For MgCdNF (P3m1), the pressure giving a mean nearest-neighbour distance of 2.025 Å within 0.002 Å is searched for, using LDA as implemented in CP2K 2026.2. The settings considered here are restricted to 0, 1.5, 3 and 6 GPa.

A first calculation at 3 GPa gives 2.017 Å.

It is known that pressure usually brings the atoms closer together. With the current value too low, the calculation was therefore repeated at 1.5 GPa, which yielded 2.026 Å. This lies within the tolerance, and the search was concluded after two runs.